## Target cohesive energy of BP (wurtzite) and the corresponding share of P replaced by As

A cohesive energy of 4.63 eV/atom, within 0.03 eV/atom, was sought for BP (wurtzite) by varying the share of P replaced by As. All runs were performed with AFQMC in the unnamed code with VASP 6.6.1. Relaxation of the crystal structures had been carried out with r2SCAN before these calculations. Calculations can be performed only at the following settings: 0, 25, 50 and 100 %.

A first run was made at 50 % and gave 4.92 eV/atom. The result exceeds the target. Since one run cannot indicate the direction, a further run was made at 25 %, which yielded 5.08 eV/atom.

A straight line through the last two runs reaches the target at about 95 %. The nearest available setting, 100 %, gave 4.63 eV/atom. This lies within the tolerance, and the search was ended after three runs.